### Picking a crystal by its minimum direct gap from crystals of four elements

The goal is a minimum direct gap of 3.411 eV, to within 0.040 eV, among 11 crystals of four elements. Candidates are calculated one after another with PBE+D3(BJ) in VASP 6.6.1.

The table gives the known mean atomic mass of every candidate.

| candidate | mean atomic mass (u) |
|---|---|
| Cu2BiSbS4 (P2_1/m) | 73.26 |
| BaBiS2F (P4/nmm) | 85.89 |
| NaSbP2Se6 (C2) | 68.05 |
| V2MoSiO10 (P-4) | 27.56 |
| BiSb3Te2Se4 (Pm) | 114.53 |
| Ga6Te2Se3S (Cm) | 78.54 |
| ZrHf2SeS5 (Cm) | 76.39 |
| AlB5P2N4 (Cm) | 16.58 |
| PtSnSeS3 (Pm) | 81.49 |
| Al2GaInN4 (Pmm2) | 36.82 |
| LiGaH4O4 (P2/m) | 14.47 |

Guide for the choice: in earlier results for crystals of four elements, the minimum direct gap was mostly smaller where the mean atomic mass was higher. The calculation for NaSbP2Se6, the first candidate, yields 1.162 eV. Too low, so next comes a crystal with a lower mean atomic mass: LiGaH4O4, at 14.47 u. It gives 3.406 eV. It meets the target 3.411 eV, and the search ends with this crystal.